## Target maximum zone-centre phonon frequency without LO shift within a set of crystals that contain germanium

This section searches 9 crystals that contain germanium for one with a maximum zone-centre phonon frequency without LO shift of 790.42 cm⁻¹ within 20.00 cm⁻¹. Each candidate's maximum zone-centre phonon frequency without LO shift is calculated in turn with SevenNet-l3i5, using SevenNet 0.13.0. Earlier calculations give the following values of volume per atom for the candidates.

| candidate | structure | volume per atom (Å³) |
|---|---|---|
| Ni3RuSi3Ge | Pm | 13.03 |
| MgZnAgGe | F-43m | 18.36 |
| ZrHfGe2O8 | Pmm2 | 10.37 |
| NiPt2IrGe2 | P-4m2 | 14.91 |
| Mg3Si2GeP6 | C2 | 21.72 |
| ZrGeO4 | P-42_1m | 11.51 |
| GeO2 | rutile | 9.73 |
| GePbSeS | P4/mmm | 25.45 |
| SiGeSn4O8 | P3m1 | 16.85 |

Among crystals that contain germanium, a larger volume per atom has mostly gone with a lower maximum zone-centre phonon frequency without LO shift in earlier results. This trend is used to choose which candidate to try.

The first candidate is GePbSeS, whose maximum zone-centre phonon frequency without LO shift comes out at 157.24 cm⁻¹. With the value below the target, a candidate with a smaller volume per atom is needed, and Ni3RuSi3Ge (13.03 Å³) gives 392.97 cm⁻¹. Since the result is below the target, GeO2 is chosen next for its smaller volume per atom of 9.73 Å³. Its result is 793.19 cm⁻¹. The result is within tolerance of the target, which identifies this as the crystal sought.